The aim here is to find the biaxial strain in the (110) plane at which Cs2YAgF6 (Fm-3m) has a mean nearest-neighbour distance of 2.4234 Å, within 0.0010 Å, using PBE calculations in the unnamed code. Runs are possible at 0, +1.5, +3 and +4.5 % and at no other setting.

A first calculation at 0 % returns 2.4444 Å. The first run used a setting at the end of the available range, and its result was too high. Only settings on one side therefore remain, and the next to try is +1.5 %, which gives 2.4359 Å. The change was in the right direction but too small, so we go further, to +3 %, which yields 2.4289 Å. A linear estimate from the last two results puts the target at roughly +4.2 %, so the next run is at +4.5 %. It gives 2.4230 Å. With this value inside the tolerance, the workflow finishes.